The task is to find, among 12 crystals of space group P2/m, a crystal whose formation energy is -2.660 eV/atom to within 0.080 eV/atom. Each candidate is calculated separately using GPAW with PBE.

Before choosing, I collected the mean nearest-neighbour distance of each candidate from earlier calculations, as shown in the following table.

| candidate | mean nearest-neighbour distance (Å) |
|---|---|
| Ta2NbWS8 | 2.4227 |
| SrCuF3 | 2.0431 |
| RuOsAs4 | 2.4651 |
| NaCrWS4 | 2.4595 |
| CuAu3Sn2Sb2 | 2.7833 |
| Nb3MoSi8 | 2.6647 |
| PtW3 | 2.6778 |
| Cr2CuS4 | 2.3909 |
| Si5Ge | 2.3777 |
| Mg3ZnCdO5 | 2.1463 |
| GaHgS2Cl | 2.5295 |
| HfWMo2N4 | 2.1886 |

Earlier results for crystals of space group P2/m show that those with a larger mean nearest-neighbour distance mostly have a higher formation energy, and I used this to guide my choice.

First I calculated PtW3, and the formation energy is 0.106 eV/atom.

Above target, so the next candidate is SrCuF3, with a smaller mean nearest-neighbour distance of 2.0431 Å. It gives -2.623 eV/atom.

This crystal is the one that matches the target of -2.660 eV/atom, so the search is complete.